# Search among crystals that contain hafnium for a target minimum direct gap

This section searches 12 crystals that contain hafnium for a minimum direct gap of 0.41 eV ± 0.10 eV. Calculations use PW91 in VASP, one candidate at a time. Structure relaxation was carried out with PBEsol prior to the calculations reported here. Mean atomic mass is already known for each candidate:

| candidate | structure | mean atomic mass (u) |
|---|---|---|
| HfSiO4 | P2 | 45 |
| BaHfAl2O6 | R32 | 47 |
| SrHf2PbO6 | Amm2 | 75 |
| ZrHfO4 | P2_1/m | 56 |
| Hf3SnO8 | Amm2 | 65 |
| ZrHfSe4 | P-4m2 | 98 |
| Li8HfO6 | R-3 | 22 |
| HfSiO4 | I4_1/amd | 45 |
| ZrHf2TiO8 | C222 | 52 |
| ZrHf3O8 | Amm2 | 63 |
| BaSrHf2O6 | Amm2 | 68 |
| HfTiO4 | C2/m | 48 |

Trend used for selection, valid for crystals that contain hafnium: a higher mean atomic mass usually goes with a smaller minimum direct gap, according to earlier results.

For HfSiO4 (P2), the first candidate, the calculation gives 4.79 eV.

Too high. Next candidate with a higher mean atomic mass: ZrHfSe4 (98 u), result 0.34 eV.

With 0.34 eV, ZrHfSe4 meets the target of 0.41 eV after two runs.